## Finding the biaxial strain in the (100) plane at which SrSi (Cmcm) reaches a set volume per atom

For SrSi (Cmcm) I look for the biaxial strain in the (100) plane that brings the volume per atom to 27.34 Å³, give or take 0.07 Å³, using PBE in GPAW. My calculations are restricted to -1.2, 0, +1.2 and +2.4 %, so the answer has to come from those runs.

Starting point: +1.2 %, giving 28.28 Å³. Stretching a crystal usually gives it more volume. With the current value too high, that points me to -1.2 %, and the run there gives 27.37 Å³. The result matches the target of 27.34 Å³ closely enough, so I end the search.